For TaNb3Co8 (R3m), the in-plane stress should reach 8.0 GPa, within 2.0 GPa. The biaxial strain in the (0001) plane needed is found with PBEsol in the unnamed code. The choice is limited to -3, -1.5, +1.5 and +3 %, since runs are possible only there.

The search starts at -3 %, which gives -17.4 GPa. So far the result is too low, and more stretching needs more tensile stress. The search therefore continues with +1.5 %, giving 7.3 GPa. That is close enough to 8.0 GPa. The search needed two runs in all.